My goal was to find, among 13 niobium-doped crystals that contain silicon, one whose change in volume per atom comes to 0.447 % within 0.070 %. I ran PET-OMat-S calculations in UPET for one candidate at a time. The table below lists the distance to the site's neighbours of each candidate, which I took from earlier calculations.

| candidate | crystal structure | defect | mean distance to neighbours (Å) |
|---|---|---|---|
| Mo5Si3 | P6_3/mcm | Nb-doped, cell of 32 atoms | 2.9634 |
| HfNi2Si2 | I4/mmm | Nb-doped, cell of 25 atoms | 2.9581 |
| SiC | P6_3mc | Nb-doped, cell of 32 atoms | 2.0432 |
| TiSi2 | Fddd | Nb-doped, cell of 36 atoms | 2.7069 |
| TiSi | Cmmm | Nb-doped, +1.2% biaxial strain in the (100) plane, cell of 32 atoms | 2.7777 |
| W2MoSi6 | Fmmm | Nb-doped, cell of 27 atoms | 2.6478 |
| TiNiSi2 | P4/mmm | Nb-doped, cell of 32 atoms | 2.6701 |
| Ti3TaSi3Ge | Pmm2 | Nb-doped, cell of 32 atoms | 2.8658 |
| ZrCo2Si2 | I4/mmm | Nb-doped, cell of 25 atoms | 2.9607 |
| Zr3Ti2Si3 | P6_3/mcm | Nb-doped, cell of 32 atoms | 3.1012 |
| Zr5Si3 | P6_3/mcm | Nb-doped, cell of 32 atoms | 2.7812 |
| HfSi2 | Cmcm | Nb-doped, cell of 30 atoms | 2.7618 |
| ZrTi3Mo4Si8 | C2 | Nb-doped, cell of 32 atoms | 2.8378 |

Earlier results for niobium-doped crystals that contain silicon show that those with a larger distance to the site's neighbours mostly have a smaller change in volume per atom, so I used that to guide my choice.

The first crystal I calculated was Nb-doped SiC, which gave 2.334 %.

Too high. Next I took Nb-doped W2MoSi6, whose distance to the site's neighbours is larger (2.6478 Å), and got 0.878 %.

A linear estimate from the two latest results gives a distance to the site's neighbours near 2.8268 Å. I picked Nb-doped ZrTi3Mo4Si8, whose distance to the site's neighbours of 2.8378 Å is closest, and found 0.509 %.

So this one fits, and I did not need to look further.